# Search for a target change in volume per atom among point defects in crystals that contain tantalum

Among 9 point defects in crystals that contain tantalum, we searched for one with a change in volume per atom of −1.17 % to within 0.09 %. Each candidate was calculated in turn with rVV10 as implemented in the unnamed code.

The distance to the site's neighbours of each candidate is known from earlier calculations and is listed below.

```
candidate   crystal structure                      defect  mean distance to neighbours (Å)
Hf3TaTeSe7               P3m1  Re-doped, cell of 48 atoms                             2.67
TaWO4                   P-6m2  Nb-doped, cell of 24 atoms                             2.10
TaW3Te4Se4               P3m1  Sb-doped, cell of 36 atoms                             2.80
TaPt3Se4S4               P3m1  Te-doped, cell of 36 atoms                             2.90
Hf2TiTaSe8               C2/m  Sb-doped, cell of 36 atoms                             2.86
Ta2W2TeS7                P3m1   V-doped, cell of 48 atoms                             2.55
TaMnTe2Se2              P-6m2  Mg-doped, cell of 24 atoms                             2.86
Hf2TaSnS8                P3m1  Ti-doped, cell of 48 atoms                             2.48
TaSe2                     R3m                     6.25% P                             2.47
```

In earlier results for point defects in crystals that contain tantalum, crystals whose distance to the site's neighbours is larger mostly have a larger change in volume per atom. We rely on this trend when selecting candidates.

The first calculation, for Ti-doped Hf2TaSnS8, gave −0.86 %.

To lower the result, the next candidate needed a smaller distance to the site's neighbours. TaSe2 with 6.25% P, with 2.47 Å, gave −1.17 %.

It is therefore the crystal that was looked for. The search required two runs.